## Finding a crystal with a chosen surface energy among films with (001) faces that contain tellurium

Which of these 9 films with (001) faces that contain tellurium has a surface energy of 0.196 J/m², to within 0.009 J/m²? To find out, we calculate the surface energy for one candidate at a time, using PET-MAD-S 1.6 in UPET. Before we begin, it helps to look at the mean nearest-neighbour distance of each candidate. The values come from earlier calculations and are shown below.

```
candidate    crystal structure    film  mean nearest-neighbour distance (Å)
PbTe(001)            rock salt  16.4 Å                                 3.15
ReTeS(001)               F-43m  15.2 Å                                 2.46
PtBiTe(001)              P2_13  10.2 Å                                 2.71
Cs2Te(001)                Pnma  11.4 Å                                 3.69
SnTe(001)            rock salt   9.4 Å                                 3.10
Ag2Te(001)              P2_1/c  11.4 Å                                 2.78
SrTe2(001)                Pa-3   4.0 Å                                 2.94
SnTeS(001)               F-43m  16.9 Å                                 2.68
IrTe2(001)                Pa-3   9.8 Å                                 2.61
```

Among films with (001) faces that contain tellurium, a larger mean nearest-neighbour distance mostly goes together with a lower surface energy, as earlier results show. This gives us a useful hint for choosing the next candidate. We begin the search with IrTe2(001). The result is 0.322 J/m². Since the value exceeds the target, the next candidate should have a larger mean nearest-neighbour distance. The calculation for SrTe2(001), whose mean nearest-neighbour distance is 2.94 Å, gives 0.295 J/m². To bring the value down, a crystal with a larger mean nearest-neighbour distance is needed. PbTe(001), with a mean nearest-neighbour distance of 3.15 Å, gives 0.240 J/m². The result is above the target. Moving to a larger mean nearest-neighbour distance leads to Cs2Te(001), whose mean nearest-neighbour distance is 3.69 Å. The calculation gives 0.193 J/m². This lies close enough to 0.196 J/m², so the search ends with this crystal after four runs.